**Finding the strain along [1-100] under uniaxial stress that gives NaLiS2 (P6_3/mmc) a chosen uniaxial stress**

The target is a uniaxial stress of 0.72 GPa for NaLiS2 (P6_3/mmc), with a tolerance of 0.07 GPa. Runs with PBEsol in GPAW are made at different values of the strain along [1-100] under uniaxial stress until it is met. The accessible settings are limited to -1.6, -0.8, +0.8 and +1.6 %.

The search begins at -1.6 %, which yields -0.71 GPa. The value so far is too low. It is known that more stretching needs more tensile stress. The next run therefore uses +0.8 %, which gives 0.36 GPa.

The last two runs define a straight line that meets the target at roughly +1.61 %. The setting +1.6 % lies closest to this. It gives 0.71 GPa. This meets the target of 0.72 GPa within the tolerance. Three runs were needed in total.